### Finding a crystal with a given formation energy among crystals that contain scandium

Which of 11 crystals that contain scandium has a formation energy of −0.359 eV/atom, within 0.080 eV/atom? We calculate the formation energy for one candidate at a time, with PBEsol in the unnamed plane-wave code. Earlier calculations give the volume per atom of each candidate. The table lists them.

```
candidate   structure  volume per atom (Å³)
Sc2TaNbO8          P2                  11.5
Sc2InN3        P4/mmm                  11.7
Sc2AlN3        P4/mmm                  10.3
ScTa5           P-62m                  18.6
Sc2AgAuO4       P-6m2                  13.5
ScZnAu6        P4/mmm                  16.9
ScZrAg3Hg3         Pm                  19.2
Sc2In        P6_3/mmc                  22.3
Sc2GaN3        P4/mmm                  10.7
Sc2BN3         P4/mmm                  10.1
Sc4Al3InN8       P2/m                  10.4
```

We draw on earlier results for crystals that contain scandium. In these, a larger volume per atom mostly means a higher formation energy. That steers the choice. First we calculate Sc2AlN3. We get −1.711 eV/atom. We need a higher value, so we move to a larger volume per atom. ScZnAu6 has 16.9 Å³ and gives −0.328 eV/atom. That matches the target of −0.359 eV/atom, and we stop here after two runs.